Which of 10 crystals of two elements has a maximum zone-centre phonon frequency without LO shift of 1210.26 cm⁻¹ within 4.00 cm⁻¹? Candidates calculated in turn with PET-OMat-S using UPET 0.3.1. Earlier calculations give the following mean nearest-neighbour distance for the candidates.

```
candidate     structure  mean nearest-neighbour distance (Å)
TaNb               R-3m                                 2.86
TiMo2            P2_1/m                                 2.70
SiGe2          fluorite                                 2.67
Ru3Ge        Cu3Au type                                 2.72
ZrIn8            I4/mmm                                 3.21
Nb4Se3             R-3m                                 2.68
CO2              P6_222                                 1.40
Al2Ni      antifluorite                                 2.46
Fe3Pd             Fm-3m                                 2.56
HfCo3              R-3m                                 2.51
```

Earlier results for crystals of two elements show that a larger mean nearest-neighbour distance mostly goes with a lower maximum zone-centre phonon frequency without LO shift. This guides the choice of candidates here.

Run 1, HfCo3: maximum zone-centre phonon frequency without LO shift 233.77 cm⁻¹. Below target, so smaller mean nearest-neighbour distance next: CO2, mean nearest-neighbour distance 1.40 Å, gives 1209.35 cm⁻¹. Accepted as the crystal looked for. Total: two runs.